### Finding the share of Li replaced by Na at which Li2O (antifluorite) reaches a given band gap

For Li2O (antifluorite), the band gap depends on the share of Li replaced by Na. The aim is a band gap of 1.730 eV, within 0.070 eV. We calculate it with PBE in CP2K. Only the settings 0, 12.5, 62.5, 87.5 and 100 % can be computed. Values between them are not available.

A first calculation at 0 % yields 5.049 eV. The value from the first run is too high. That run used the outermost setting, so nothing lies further in that direction. We therefore turn to 62.5 %, and obtain 2.450 eV. Drawing a straight line through the last two points, we expect the target near 80 %. The run at 87.5 %, the nearest setting, gives 1.939 eV. A linear estimate from the last two results points to about 98 %. We take the closest setting, 100 %, and obtain 1.755 eV. The result is close enough to 1.730 eV. The search is complete after four runs.